### Determination of the biaxial strain in the (100) plane at which In2TeS (Fmmm) attains a prescribed band gap

Calculations with r2SCAN, performed with GPAW, are used to establish at which biaxial strain in the (100) plane the band gap of In2TeS (Fmmm) comes to 0.151 eV within 0.005 eV. The settings open to calculation are restricted to -1, 0, +1 and +2 %.

At 0 %, the first run yields 0.188 eV. Because the value is too high and the direction of the required change is not yet known, a second calculation is performed at +1 %. The result is 0.223 eV.

A linear estimate from the last two runs places the target at about −1.1 %. The run is therefore made at −1 %, the nearest available setting, and yields 0.153 eV. Since this falls within the tolerance, the search is complete, three runs having been made.